Using PBEsol in GPAW, we look for the biaxial strain in the (0001) plane at which the mean nearest-neighbour distance of BP (wurtzite) equals 1.968 Å to within 0.002 Å. Keep in mind that calculations are available only at -1, 0, +1 and +2 %, so the answer has to be one of these settings.

Starting at -1 %, we find 1.938 Å.

So far the result is too low. Recall that stretching a crystal usually moves its atoms apart. Following that, we try +1 % next and obtain 1.968 Å. The result lies within the tolerance, and we are done.